**Selecting one of the crystals of two elements by its maximum zone-centre phonon frequency without LO shift**

Which of 11 crystals of two elements reaches a maximum zone-centre phonon frequency without LO shift of 365 cm⁻¹, within 9 cm⁻¹? To answer this, I computed the maximum zone-centre phonon frequency without LO shift of one candidate at a time with PBEsol in Quantum ESPRESSO 7.5. I list below the mean atomic mass of each candidate, which is known in advance.

| candidate | structure | mean atomic mass (u) |
|---|---|---|
| ZrZn2 | cubic Laves | 74 |
| YAu2 | I4/mmm | 161 |
| ScPt | CsCl type | 120 |
| V3Ge | Pm-3n | 56 |
| AlAg3 | Fm-3m | 88 |
| InP | zinc blende | 73 |
| CaBr2 | Pnnm | 67 |
| Al2Cu | Immm | 39 |
| Be2Ge | antifluorite | 30 |
| NiO | rock salt | 37 |
| SnO2 | C222_1 | 50 |

Within crystals of two elements, earlier calculations show that the maximum zone-centre phonon frequency without LO shift mostly moves against the mean atomic mass, such that a higher mean atomic mass means a lower maximum zone-centre phonon frequency without LO shift. The search followed this trend.

I started the search with V3Ge, whose maximum zone-centre phonon frequency without LO shift came out as 279 cm⁻¹.

The result lies below the target, which calls for a lower mean atomic mass. I took Al2Cu, at 39 u, and its calculation gave 347 cm⁻¹.

A straight line through the last two results puts the target at a mean atomic mass of about 34 u. Of the remaining candidates, NiO comes closest, at 37 u, and it gave 360 cm⁻¹.

With this result inside the tolerance, I identified this crystal as the one sought.